Sought: a crystal among 12 crystals of three elements with a minimum direct gap of 1.8 eV, to within 0.1 eV. Calculations use B3LYP in PySCF 2.15.1, one candidate after another. Before these calculations, all structures had been relaxed with PBE+D3(BJ). The table gives the mean atomic mass, already known, for every candidate.

```
candidate  structure  mean atomic mass (u)
SnSeS           P2/m                    77
Cd2AsI          P3m1                   107
AlInS3            Cm                    48
Al2TeSe          R3m                    65
Sn2Se3S         P3m1                    84
WMoTe4         P-6m2                   132
Hf2Se3S         P3m1                   104
InAuCl4         C2/m                    76
AgBiCl4         C2/m                    76
Zr2Se3S         P3m1                    75
Mo2TeS3         P3m1                    69
AlB3N4          Pmm2                    14
```

Earlier results for crystals of three elements show that those with a higher mean atomic mass mostly have a smaller minimum direct gap, and this guides the choice.

First up is Al2TeSe, with a result of 2.6 eV.

Too high, so the search moves to a higher mean atomic mass. Sn2Se3S, at 84 u, gives 2.0 eV.

The result is too high. Next is Hf2Se3S, whose mean atomic mass is higher at 104 u, and it gives 2.4 eV.

Contrary to the rule of thumb, Hf2Se3S lands further from the target. Mean atomic mass alone does not decide the outcome, and the search continues. Since the value is too high, WMoTe4 follows, with its higher mean atomic mass of 132 u. The result is 1.9 eV.

It is therefore the crystal that was sought, and no further candidates need checking.